The aim here is to find the pressure at which GaB5Sb3N3 (C2) attains a lattice parameter b of 5.0182 Å, to within 0.0020 Å. The answer comes from calculations with PET-OMAD-S+D3(BJ), run in UPET. Calculations are available only at the following settings: 0, 1.5, 3 and 6 GPa.

At 0 GPa, the starting point, the calculation returns 5.0374 Å. It is well established that pressure usually shortens the lattice parameters. As the current result was too high, the setting 1.5 GPa was the sensible next choice, and it returned 5.0235 Å. Since the value is approaching the target but has not reached it, the following run is at 6 GPa. It returns 5.0111 Å. A straight line through the last two runs reaches the target at about 3.4 GPa. The nearest available setting is 3 GPa, which gives 5.0140 Å. Between the neighbouring settings 1.5 GPa and 3 GPa, the results straddle 5.0182 Å, and neither is close enough to count as a success. Of the two, 3 GPa comes nearer, giving 5.0140 Å. A linear estimate places the target at roughly 2.3 GPa.